It is to be determined at which strain along [1-100] under uniaxial stress the uniaxial stress of SrCO3 (R-3c) is 0.8 GPa, with a tolerance of 0.2 GPa. r2SCAN calculations in VASP are used for this. For this question, results can be obtained at -3, -1.5, +1.5 and +3 % only.

A first run was made at −1.5 %, giving −0.8 GPa. With the value so far being too low, the search is moved towards +1.5 %, because more stretching needs more tensile stress. This run gives 0.9 GPa. As the target is reached within the tolerance, the search is stopped. Two runs were made in all.